Selection of a crystal with a required minimum direct gap from crystals of space group I4/mmm that contain nitrogen

The aim is to identify, among 9 crystals of space group I4/mmm that contain nitrogen, one whose minimum direct gap equals 0.17 eV within 0.03 eV. Each candidate is calculated separately in FLEUR MaX-R8.1 using LDA. Relaxation of the crystal structures had been carried out beforehand with PBEsol.

For all candidates, the mean atomic mass is available in advance, as shown below.

| candidate | mean atomic mass (u) |
|---|---|
| Zr2N2O | 45.3 |
| Sr2ZnN2 | 53.7 |
| Sc3In2N5 | 43.5 |
| Ba2ZnN2 | 73.6 |
| Sc2InN3 | 41.1 |
| Sc3Al2N5 | 25.9 |
| Sc3AlN4 | 27.2 |
| Ca2ZnN2 | 34.7 |
| Sc2GaN3 | 33.6 |

The search is guided by earlier results for crystals of space group I4/mmm that contain nitrogen: in these, a higher mean atomic mass is mostly accompanied by a larger minimum direct gap.

Sc2GaN3 is taken as the starting candidate, and its minimum direct gap is found to be 0.35 eV.

With the value too high, Sc3AlN4 is chosen next for its lower mean atomic mass of 27.2 u. The calculation returns 0.23 eV.

Too high, so Sc3Al2N5 is tried next, with a lower mean atomic mass of 25.9 u. Its result is 0.17 eV.

The deviation from the target is within the tolerance, which identifies this crystal as the one sought.